The search covers 13 crystals that contain aluminium and looks for a band gap of 6.6 eV within 0.2 eV. Each candidate is calculated in turn with LAK in VASP 6.6.1. Structure relaxation was done separately, with r2SCAN.

The mean atomic mass is available for all candidates beforehand:

```
candidate,structure,mean atomic mass (u)
NbAl,Cmme,59.9
AlGa4Sb5,R3m,91.5
AlNO4,P3_121,17.5
Ta2Al5Ru,P4/mmm,74.7
Al4AsN3,Cm,28.1
LuYAl2O6,R3,41.4
Sc2Al3InCu3O12,Cm,31.8
Sc5Al3N8,C2/m,26.1
Zr3Al3C5,P6_3/mmc,37.7
Al2O3,R3m,20.4
YAl,CsCl type,57.9
Al3Co2Ag,P2/m,51.1
Al2InBAs4,Cm,59.9
```

Among crystals that contain aluminium, earlier results show that a higher mean atomic mass mostly goes with a smaller band gap. This guides the choice of candidates.

Run 1: NbAl, giving 0.0 eV.

Too low. A candidate with a lower mean atomic mass is next, AlNO4 (17.5 u), which gives 6.5 eV.

This crystal is the one sought, and the search ends.